Which of 12 crystals that contain chlorine has a band gap of 4.9 eV, within 0.2 eV? The band gap is calculated for one candidate at a time with PBE in VASP 6.6.1. Below is the formation energy for every candidate. These values were calculated earlier.

```
candidate    structure  formation energy (eV/atom)
Li4ICl3          Pm-3m                     −1.6412
CsLaCl4           R-3m                     −2.3066
Ba3CaCl8         Pm-3m                     −2.5400
K5PS4Cl2          Amm2                     −1.2858
V4HCl              P-1                      0.0669
Bi2Sb2PClO4         Cm                     −0.9298
Mg2SnPCl3       P4/mmm                     −1.0198
Y4BrCl3O4         I4mm                     −3.0681
Hg2SbCl            R3m                     −0.1770
Cs2LaTlCl6       Fm-3m                     −2.0037
LiCl          wurtzite                     −1.8682
CsPbICl2          Pmmm                     −1.3841
```

The choice is guided by earlier results for crystals that contain chlorine. In these, a higher formation energy mostly comes with a smaller band gap.

1. The first run is for CsPbICl2. Its band gap is 2.7 eV.
2. The result is below the target. The next candidate should have a lower formation energy. Ba3CaCl8, at −2.5400 eV/atom, gives 4.8 eV.

This crystal is the match. The search took two runs.